To find a crystal among 10 crystals that contain vanadium whose elastic constant C11 equals 146.2 GPa within 10.0 GPa, we calculated the elastic constant C11 candidate by candidate using SevenNet-l3i5 in SevenNet 0.13.0.

For each candidate, the formation energy obtained in earlier calculations is given in the table below.

```json
[
  {"candidate": "VFe3N (Pm-3m)", "formation energy (eV/atom)": -0.18},
  {"candidate": "VWCN (P3m1)", "formation energy (eV/atom)": -0.49},
  {"candidate": "VMnN2 (R-3m)", "formation energy (eV/atom)": -0.69},
  {"candidate": "Zr3VMo2N6 (P3m1)", "formation energy (eV/atom)": -0.92},
  {"candidate": "TaVN2 (P-6m2)", "formation energy (eV/atom)": -0.97},
  {"candidate": "V6AlIn (Pm-3)", "formation energy (eV/atom)": -0.01},
  {"candidate": "NbVC (P3m1)", "formation energy (eV/atom)": -0.41},
  {"candidate": "VTl2CS (P-6m2)", "formation energy (eV/atom)": 0.20},
  {"candidate": "VAlFe2 (Heusler)", "formation energy (eV/atom)": -0.47},
  {"candidate": "ZrHfVN3 (P3m1)", "formation energy (eV/atom)": -1.47}
]
```

Since earlier results for crystals that contain vanadium show that a lower elastic constant C11 is mostly found where the formation energy is higher, the search was directed accordingly.

For the first candidate, TaVN2, we obtain an elastic constant C11 of 463.0 GPa. This is above the target, so we turned to a crystal with a higher formation energy, namely VTl2CS (0.20 eV/atom), which gives 148.4 GPa. The crystal thus meets the target of 146.2 GPa within the tolerance and is the one the search was aimed at.